Calculations with LDA in the unnamed code were run to find the biaxial strain in the plane normal to [001] that brought the volume per atom of SiC (wurtzite) to 10.59 Å³ within 0.03 Å³. The calculations could be set up at 0, +0.6, +1.2, +1.8, +2.4 and +3 % and at no other settings.

The starting point was +1.2 %. The result was 10.36 Å³. Because stretching a crystal usually gives it more volume, and because the value so far was too low, the search continued with +1.8 %. This run gave 10.47 Å³. A straight-line estimate through the last two results gave roughly +2.45 %. Rounded to the nearest available setting, +2.4 %, this yielded 10.59 Å³. This was within the tolerance, and the search ended after three runs.